Screening crystals that contain arsenic by effective electron mass

The target is an effective electron mass of 0.363 mₑ, with a tolerance of 0.010 mₑ. We compute candidates from 11 crystals that contain arsenic one after the other, using mBJ in VASP. A relaxation with PBEsol precedes these calculations and fixes the structures.

We take the minimum direct gap of each candidate from earlier calculations and collect it in the table below.

| candidate | structure | minimum direct gap (eV) |
|---|---|---|
| NaLiAs2Se4 | Cm | 0.7 |
| AlGa2BAs4 | Pm | 0.9 |
| ZnSiAs2 | I-42d | 1.8 |
| Al3InAs2P2 | Pmm2 | 2.1 |
| Al3Ga4As7 | C2 | 2.0 |
| AlGaInAs3 | P3m1 | 1.0 |
| GaIn2AsP2 | Imm2 | 1.6 |
| AlGa3SbAs3 | Pm | 0.7 |
| Al2SbAs | Cm | 1.3 |
| MgZnAs2O7 | C2 | 4.6 |
| Al3As2P | P3m1 | 2.9 |

The choice follows a trend seen in earlier results for crystals that contain arsenic. Those with a larger minimum direct gap mostly also have a larger effective electron mass. The first candidate is Al3InAs2P2, and its effective electron mass comes out as 0.335 mₑ. The result lies below the target. We move to a larger minimum direct gap and choose Al3As2P (2.9 eV), which yields 0.363 mₑ. That is within the tolerance, so the search has found its crystal.